# Finding the biaxial strain in the (0001) plane at which Al3Ga4P7 (R3m) has a given density

Find the biaxial strain in the (0001) plane for which the density of Al3Ga4P7 (R3m) equals 3.18 g/cm³, within 0.01 g/cm³. The calculations use PBE and run in VASP. The allowed settings are -1, 0, +1 and +2 %. We cannot run a calculation at any other setting.

At 0 %, the first calculation gives 3.28 g/cm³.

The value so far is too high. We know that stretching a crystal usually lowers its density. So the next setting is +1 %, on the side this points to. It gives 3.23 g/cm³.

By a linear estimate, the target is reached at about +2.0 %. We take +2 %, the nearest setting. The run gives 3.18 g/cm³.

This value is close enough to the target of 3.18 g/cm³. The search stops here.

The table below lists all runs described above, in the order in which they were made.

```
strain (%),density (g/cm³)
0,3.28
1,3.23
2,3.18
```